# A screen of crystals of space group P-3m1 by elastic constant C13

Which of 13 crystals of space group P-3m1 reaches an elastic constant C13 of 38.89 GPa, to within 5.00 GPa? Candidates are calculated in turn with SevenNet-l3i5+D3(BJ) in SevenNet. Earlier calculations provide the volume per atom of all candidates, as summarized below.

```
candidate  volume per atom (Å³)
TiSnS4                    20.20
CaMg2As2                  22.67
ScAl2InO6                 10.72
GdY2N3                    14.73
Mg2GeO4                   11.07
LuScF6                    12.93
LaScF6                    14.82
Mg3As2                    20.54
ScGa2InO6                 11.44
HfSn4Se10                 25.93
CeCuSnH                   17.34
ZrTiS4                    20.06
CaMg2Bi2                  29.27
```

Earlier results for crystals of space group P-3m1 show that those with a larger volume per atom mostly have a lower elastic constant C13, and this guides the choice of candidates.

1. First, Mg2GeO4 is calculated, giving an elastic constant C13 of 63.26 GPa.
2. This is too high, so a crystal with a larger volume per atom is next: GdY2N3, with 14.73 Å³. It gives 90.82 GPa.
3. With GdY2N3, the result moved the wrong way, a sign that the volume per atom does not determine everything. The search proceeds nonetheless. Since the result exceeds the target, the next choice is CaMg2As2, whose volume per atom of 22.67 Å³ is larger. It yields 37.31 GPa.

With this result the crystal sought is found, and no further candidates are examined.